Elastic constant C33 across crystals that contain copper: a targeted search

Target: an elastic constant C33 of 281.73 GPa ± 7.00 GPa. Candidates: 12 crystals that contain copper. Method: PET-OMat-S, UPET, one candidate per run. Values of volume per atom from earlier calculations are given for all candidates in the table below.

\begin{tabular}{lr}
\hline
candidate & volume per atom (Å³) \\
\hline
CuAgRh (P3m1) & 14.6 \\
Co3Ni2Cu3 (P-6m2) & 12.2 \\
Al3CuAs2Se2 (P-4m2) & 22.8 \\
MgCuPCl (P4/mmm) & 17.7 \\
NiCu5Sn6 (R-3) & 19.0 \\
AlInCu2Pt2 (P-6m2) & 14.9 \\
MnCuAgSiTe4 (I-4) & 29.3 \\
Al4Ni3Cu2Ir (P3m1) & 13.9 \\
CdCu2O3 (P6\_3mc) & 13.3 \\
CuAgAuSn (P3m1) & 20.3 \\
CuAgSb2 (P-3m1) & 22.2 \\
CrAlInCu (P4mm) & 15.4 \\
\hline
\end{tabular}

Earlier work on crystals that contain copper shows that a larger volume per atom is mostly found together with a lower elastic constant C33, and this is used to direct the search.

The first candidate is CuAgRh, and its elastic constant C33 comes out at 235.78 GPa. Too low. Moving to a smaller volume per atom, the search takes Co3Ni2Cu3, whose volume per atom is 12.2 Å³, and obtains 279.32 GPa. This crystal is therefore the one sought, and no further candidates are examined.